Matching a target electron affinity among films with (11-20) faces

Target: an electron affinity of 3.3 eV, within 0.1 eV. Candidates: 14 films with (11-20) faces. Method: r2SCAN in the unnamed plane-wave code, one calculation per candidate. The geometries come from an earlier relaxation with PBE. From previous calculations, the band gap of every candidate is known. The table lists them.

```
candidate          crystal structure             film  band gap (eV)
GaIn4P5(11-20)                   R3m            4.2 Å            2.1
In5As4N(11-20)                   R3m            4.2 Å            1.7
AuGe2SbTe5(11-20)               P3m1            8.6 Å            0.5
ZnCdTeSe(11-20)                  R3m            6.6 Å            1.9
Ge2Sn(11-20)                   P-3m1  4.3 Å, H-capped            1.8
CoAgO2(11-20)               P6_3/mmc            5.8 Å            0.5
GaAlSb2(11-20)                   R3m           11.0 Å            0.8
CdSnTe3(11-20)                   R3m            4.4 Å            1.3
KSbO3(11-20)                     R-3           11.0 Å            2.8
Ga2InSbAs2(11-20)               P3m1            6.4 Å            0.6
Pb4SeS3(11-20)                  R-3m           10.7 Å            0.4
RbLuSO(11-20)                    R3m            7.4 Å            2.9
CdPbSeS(11-20)                   R3m            4.2 Å            2.2
ZrCdSeC(11-20)                  P3m1            6.0 Å            1.3
```

Among films with (11-20) faces, a larger band gap has mostly gone with a smaller electron affinity in earlier results. That is used here to pick candidates.

Candidate one is Pb4SeS3(11-20), and it gives 4.2 eV.

Above target. Next is CdSnTe3(11-20), chosen for its larger band gap (1.3 eV), and it gives 3.9 eV.

The result is above the target. Moving to a larger band gap, we try ZnCdTeSe(11-20) (1.9 eV), which gives 3.8 eV.

That is too high, so a crystal with a larger band gap is next: CdPbSeS(11-20), whose band gap is 2.2 eV. It gives 3.3 eV.

This is the crystal we were looking for, found after four runs.